The aim is to find the pressure at which RbScTi2O6 (I-42m) has a density of 4.766 g/cm³, within 0.010 g/cm³. Method: r2SCAN in VASP. The available settings are 0, 2.5, 5 and 10 GPa, and no others can be run.

The search starts at 0 GPa, with a result of 4.707 g/cm³. The value so far is too low. Since pressure raises the density, the next setting is 2.5 GPa. It gives 4.768 g/cm³.

This is within the tolerance of the target, so the search ends. An interpolation between the runs gives about 2.42 GPa for exactly 4.766 g/cm³.